We want the strain along [001] under uniaxial stress at which NbCrN2 (Pmm2) has a mean nearest-neighbour distance of 2.130 Å, give or take 0.001 Å. The runs below use PBE in SIESTA. You can't pick an arbitrary value here. Runs are possible only at -1.2, 0, +1.2 and +2.4 %.

Starting at 0 %, the run gives 2.124 Å. The value so far is too low. Since stretching a crystal usually moves its atoms apart, the next setting to try is +2.4 %, and that gives 2.133 Å. A linear estimate from the last two runs says about +1.6 %. So the next run is at +1.2 %, the nearest available, giving 2.130 Å. That is within the tolerance, so the search stops here.

To keep things easy to follow, all runs are collected below in the order they were done.

| strain (%) | mean nearest-neighbour distance (Å) |
|---|---|
| 0 | 2.124 |
| 2.4 | 2.133 |
| 1.2 | 2.130 |